The aim is to find the share of S replaced by Se for which HfS2 (single layer) has a band gap of 1.31 eV, with a tolerance of 0.03 eV. Each run is a calculation with PBE in FLEUR MaX-R8.1. Calculations are available only at the following settings: 0, 25, 50, 75 and 100 %.

We start at 50 %, which gives 0.66 eV. The result is below the target. A single run does not tell us the direction, so a second one follows at 0 %, giving 1.29 eV. Since this is within the tolerance, the search is complete.